We want to find the pressure that brings the mean nearest-neighbour distance of YAlO3 (R-3) to 1.954 Å, give or take 0.001 Å, using PET-OMat-S in UPET. Runs can be done at 0, 2, 4 and 8 GPa, but not at any setting in between or beyond.

Our starting point is 4 GPa, which gives 1.968 Å.

Physics helps here: pressure usually brings the atoms closer together. As the current value is too high, we move to 8 GPa. The result is 1.954 Å.

That meets the target of 1.954 Å. The search is complete after two runs.